**Finding the right biaxial strain in the (10-10) plane for the volume per atom of GaAs (wurtzite)**

To find the biaxial strain in the (10-10) plane at which GaAs (wurtzite) has a volume per atom of 23.16 Å³ (within 0.06 Å³), I did a series of Tersoff runs with LAMMPS 22 Jul 2025. The calculations can only be run at -2, -1, 0, +1 and +2 %.

A first calculation at -1 % came out at 22.30 Å³.

So far the value had come out too low. As stretching a crystal usually gives it more volume, the sensible next step was 0 %, and that run gave 22.58 Å³.

Going by a straight line through the two most recent runs, the target should lie near +2.1 %. I used the nearest available setting, +2 %, which gave 23.16 Å³.

That falls within the tolerance, so no further runs were needed.